We have 15 crystals that contain zinc, and we want the one whose transverse speed of sound comes to 2.061 km/s, give or take 0.040 km/s. Each candidate gets its own PET-OMAD-S calculation in UPET. The table below lists the mean nearest-neighbour distance for each candidate, taken from earlier calculations.

| candidate | mean nearest-neighbour distance (Å) |
|---|---|
| Zn2CdO3 (P3m1) | 1.99 |
| Sr3Zn6Sb3AsP2 (P31m) | 2.64 |
| ZnCu2PbS4 (I-42m) | 2.32 |
| Zn4Te3O (P-43m) | 2.27 |
| Zn3MoN4 (P2_1) | 1.87 |
| ZnIn4HgS8 (F-43m) | 2.49 |
| MgZn3S4 (P-43m) | 2.34 |
| ZnHgSe2 (P-4m2) | 2.50 |
| Zn4TeSe2S (Amm2) | 2.40 |
| ZnCd3TeSe2S (Amm2) | 2.55 |
| Zn4TeSe3 (P-43m) | 2.48 |
| Sr3Zn6Sb2As4 (C2/m) | 2.65 |
| Zn3HgTe2Se2 (P3m1) | 2.55 |
| Zn3HgSe4 (P3m1) | 2.46 |
| ZnCdHgSe3 (Cm) | 2.51 |

We can use a trend from earlier results: among crystals that contain zinc, when the mean nearest-neighbour distance goes up, the transverse speed of sound mostly goes down. So when the transverse speed of sound should be lower, we pick a candidate whose mean nearest-neighbour distance is larger.

Starting with Sr3Zn6Sb3AsP2, the transverse speed of sound is 1.990 km/s.

With the value below the target, ZnCd3TeSe2S is tried next for its smaller mean nearest-neighbour distance of 2.55 Å. The result is 1.750 km/s.

With ZnCd3TeSe2S we actually got further from the target, which the rule of thumb didn't predict. Clearly the mean nearest-neighbour distance doesn't decide everything. As the result falls short of the target, MgZn3S4, with a smaller mean nearest-neighbour distance of 2.34 Å, is calculated next and gives 2.779 km/s.

The linear estimate from the last two results is a mean nearest-neighbour distance of about 2.49 Å. We take ZnIn4HgS8 (2.49 Å), the closest one left, and get 2.057 km/s.

This is the one, so we stop the search here.